Finding a crystal among crystals that contain sodium that has the wanted basal-plane thermal expansion coefficient at 300 K

To find a basal-plane thermal expansion coefficient at 300 K of 49.25 ×10⁻⁶/K within 1.00 ×10⁻⁶/K among 13 crystals that contain sodium, we calculated the candidates one at a time with PET-OMAD-S in UPET.

From earlier calculations, the candidates have the following values of shear modulus:

```
candidate  structure  shear modulus (GPa)
NaInSe2         R-3m                22.99
NaSbN2          R-3m                71.80
NaMgAs        P4/nmm                18.66
NaCaP          P-62m                30.14
NaLiSe        P4/nmm                20.66
NaLiS         P4/nmm                25.49
NaHF2           R-3m                11.34
NaZnAs        P4/nmm                22.62
NaInSi        P4/nmm                13.57
NaInO2          R-3m                56.93
Na2HgO2       I4/mmm                28.02
NaScO2          R-3m                72.60
NaInS2          R-3m                29.28
```

Among crystals that contain sodium, a higher shear modulus has mostly gone with a smaller basal-plane thermal expansion coefficient at 300 K in earlier results, and the search uses that as a guide.

We start with NaZnAs, which gives 31.88 ×10⁻⁶/K. Too low. We move to a lower shear modulus and try NaHF2 (11.34 GPa), which gives 48.87 ×10⁻⁶/K. That fits, so the search stops with this crystal.